Finding a target density of states near the Fermi level among crystals of space group I-4m2

Among 8 crystals of space group I-4m2, one with a density of states near the Fermi level of 0.69 states/eV per atom, within 0.02 states/eV per atom, is sought. Calculations use PW91 in GPAW, for one candidate at a time. All structures were first relaxed with PBEsol. The calculations here used those structures. The table below gives the known mean atomic mass of each candidate.

```
candidate,mean atomic mass (u)
GaGeSbSe4,83
Ga2SbAs2P,74
TaCoNiSi2,71
TiCoNiSi2,44
Ga2GeTe4,103
ZrCoNiSi2,53
HfCoNiSi2,70
InGeSbSe4,89
```

Earlier work on crystals of space group I-4m2 shows a trend. A higher mean atomic mass mostly comes with a lower density of states near the Fermi level. The next candidate is chosen with this in mind.

We start with InGeSbSe4. The calculated density of states near the Fermi level is 0.23 states/eV per atom.

Since the result is too low, TiCoNiSi2 comes next. Its mean atomic mass of 44 u is lower. The calculation gives 0.76 states/eV per atom.

From the last two results, a linear estimate gives a mean atomic mass of about 50 u. Among the remaining crystals, ZrCoNiSi2 is nearest, at 53 u. The calculation gives 0.70 states/eV per atom.

The crystal matches the target within the tolerance. The search ends.